The task is to find which of 13 crystals of three elements comes to a minimum direct gap of 2.69 eV, allowing 0.20 eV. The candidates are calculated with HSE06@PBE in GPAW, one at a time. Before these calculations, the crystal structures were relaxed with r2SCAN, which is another method. The table below lists the known mean atomic mass for each of the candidates.

```
candidate,structure,mean atomic mass (u)
InP3O9,Cc,27.06
NaPt2S3,R-3m,84.89
NaMgF3,cubic perovskite,20.86
CsLiS,P6_3/mmc,57.30
HfGeO4,P-4m2,52.52
SrZrO2,R3m,52.71
AlB2Sb3,C222_1,68.98
ZrSi3O8,Fmm2,25.29
Li2GeO3,Cmc2_1,22.42
SrCN2,R-3m,31.91
YSbO4,I4_1/amd,45.78
Cd4Te3Se,Pmm2,113.93
Sr2NCl,R-3m,56.17
```

Among crystals of three elements, the minimum direct gap has mostly been found to decrease as the mean atomic mass becomes higher in earlier results, so this helped decide which candidate to try next. Cd4Te3Se is calculated first, with a result of 1.18 eV. The value is too low. The next choice is therefore NaPt2S3, which has a lower mean atomic mass of 84.89 u, and its result is 1.87 eV. A linear estimate points to a mean atomic mass of about 50.38 u. Among the remaining crystals, HfGeO4 is closest (52.52 u). For it, 2.73 eV is found. This is within the tolerance of the target, so this crystal is the one that was looked for.